At which share of Pd replaced by Au does the lattice parameter a of Pd (fcc) come to 3.9474 Å, within 0.0100 Å? This was answered with PBE calculations in GPAW. Runs were possible only at 0, 25, 50, 75 and 100 %.

The first run, at 25 %, gave 4.0009 Å. One run above the target left the direction open, so the next was made at 75 %. It gave 4.1165 Å. A straight line through the two latest runs gave about 2 % for the target, so the next run was at 0 %, the closest available. It gave 3.9412 Å. The result fell inside the tolerance, so no further runs were made. The search took three runs.